Target: minimum direct gap equal to 2.4 eV within 0.1 eV, among 13 crystals of three elements. Method PBE, code FLEUR MaX-R8.1, one candidate per run.

The mean atomic mass of each candidate is already known:

| candidate | mean atomic mass (u) |
|---|---|
| Sc3GaO6 (R3) | 30 |
| Cs4SnS4 (P-43m) | 87 |
| Zn4CdS5 (I-4m2) | 53 |
| AlGa2P3 (Imm2) | 43 |
| Ge3Te2S (P-3m1) | 84 |
| Al2GaN3 (Immm) | 28 |
| MgCdSe2 (R3m) | 74 |
| ZnCr2O4 (I4_1/amd) | 33 |
| BeSiN2 (I-42d) | 16 |
| Ga2CdTe4 (I-4) | 109 |
| RbScO2 (P6_3/mmc) | 41 |
| Sc2AlN3 (I-4m2) | 26 |
| ScAl3N4 (Pmm2) | 23 |

In crystals of three elements, the mean atomic mass and minimum direct gap have mostly moved in opposite directions in earlier results: a higher mean atomic mass, a smaller minimum direct gap. That is used to pick the next candidate.

The first run, for ScAl3N4, gives 2.9 eV.

That is above target. Next is ZnCr2O4, with a higher mean atomic mass of 33 u. Result: 1.4 eV.

A straight line through the last two results puts the target at a mean atomic mass of about 26 u. The closest remaining candidate is Sc2AlN3 (26 u), which gives 2.4 eV.

This crystal meets the target within the tolerance. Total: three runs.